Our question concerns TiO2 (I4_1/amd): for which biaxial strain in the (001) plane is its mean nearest-neighbour distance equal to 1.96 Å, within a tolerance of 0.01 Å? We answer it by calculation, using the unnamed plane-wave code with r2SCAN+D3(BJ). The calculations can be carried out only at the following settings: -2, -1, 0, +1 and +2 %.

To begin with, we try +1 %, and the result is 1.94 Å.

The value so far is too low. We know that stretching a crystal usually moves its atoms apart, so the next setting to try is +2 %. It gives 1.96 Å.

Since this value is close enough to the target of 1.96 Å, the search is complete. It took two runs.